PBE calculations in GPAW are used to find at which share of Hf replaced by Nb the lattice parameter a of ZrHfZn2 (P4mm) equals 4.3561 Å, within 0.0100 Å. Calculations can be carried out only at the following settings: 0, 33.3, 66.7 and 100 %.

The search starts at 33.3 %, which gives 4.2758 Å.

The result lies below the target, but one run cannot tell which way to move. At 0 %, the second run gives 4.3525 Å.

That result lies within the tolerance, so the search stops here after two runs.